Goal: find, among 13 crystals that contain zinc, a crystal whose effective electron mass is 0.091 mₑ within 0.010 mₑ. Calculations use LDA in GPAW, one candidate at a time. For the structures, a prior PBEsol relaxation was used. The table below collects the minimum direct gap of each candidate, known from previous calculations.

```
candidate     structure  minimum direct gap (eV)
MgZnSe2             R3m                     1.45
ZnSe        zinc blende                     1.18
HfZnO3              R-3                     4.22
ZnPb3Se2S2         P3m1                     1.36
ZnBeHgTe3          P3m1                     0.41
K6ZnS4           P6_3mc                     1.86
ZnBeS2            P-4m2                     3.18
Zn2Cd2SeS3         P3m1                     0.57
ZnSiN2             P3m1                     0.85
ZnS              P6_3mc                     2.00
Mg2ZnCdO4          P4mm                     2.12
Zn2Be2SeS3         P3m1                     2.78
ZnSnO3              R-3                     1.41
```

Previous data on crystals that contain zinc link a larger minimum direct gap to a larger effective electron mass in most cases, and that steers which candidate comes next.

Starting with HfZnO3, the result is 0.406 mₑ. The result lies above the target, so the search moves to a smaller minimum direct gap. MgZnSe2, at 1.45 eV, gives 0.118 mₑ. The linear estimate from the last two results is a minimum direct gap of about 1.19 eV. Of the crystals left, ZnSe, at 1.18 eV, is nearest, and it gives 0.086 mₑ. This is the crystal we were looking for, so the search stops here.